## Which of the crystals that contain cadmium reaches a given Young's modulus

To find a crystal with a Young's modulus of 28.2 GPa, within 5.0 GPa, candidates from a set of 12 crystals that contain cadmium are calculated one by one. The calculations use SevenNet-l3i5 in SevenNet 0.13.0.

For each candidate, the formation energy is already known from previous calculations. These values are listed below.

```json
[
  {"candidate": "Mg4Cd3O7", "structure": "R-3m", "formation energy (eV/atom)": -1.927},
  {"candidate": "MgIn4CdO8", "structure": "F-43m", "formation energy (eV/atom)": -1.664},
  {"candidate": "CdPbP2", "structure": "P-4m2", "formation energy (eV/atom)": 0.093},
  {"candidate": "CaCdSi2O6", "structure": "C2/c", "formation energy (eV/atom)": -2.543},
  {"candidate": "Cd4SiSnO8", "structure": "P2/m", "formation energy (eV/atom)": -1.453},
  {"candidate": "Mg4Cd3O7", "structure": "C2/m", "formation energy (eV/atom)": -1.902},
  {"candidate": "Mg2ZnCd3O6", "structure": "P2/m", "formation energy (eV/atom)": -1.518},
  {"candidate": "Cd7Te2Se2S3", "structure": "Imm2", "formation energy (eV/atom)": -0.573},
  {"candidate": "CdPtPb", "structure": "P-42m", "formation energy (eV/atom)": -0.230},
  {"candidate": "Cd3CS", "structure": "Pmmm", "formation energy (eV/atom)": 0.437},
  {"candidate": "La2CdCu2", "structure": "Cmmm", "formation energy (eV/atom)": -0.285},
  {"candidate": "Mg2Zn2CdO5", "structure": "R3m", "formation energy (eV/atom)": -1.787}
]
```

Within crystals that contain cadmium, previous results show an opposite trend between the two properties: as the formation energy increases, the Young's modulus mostly decreases. The next candidate is chosen with this in mind.

1. For the first candidate, CdPtPb, the calculation gives 38.6 GPa.
2. To bring the result down, the search picks a crystal with a higher formation energy: CdPbP2 (0.093 eV/atom). It gives 53.9 GPa.
3. CdPbP2 did not follow the rule of thumb: its result lies further from the target. The formation energy is therefore not all that matters. The search goes on. To bring the result down, the search picks a crystal with a higher formation energy: Cd3CS (0.437 eV/atom). It gives 30.9 GPa.

This is the crystal that was looked for, found after three runs.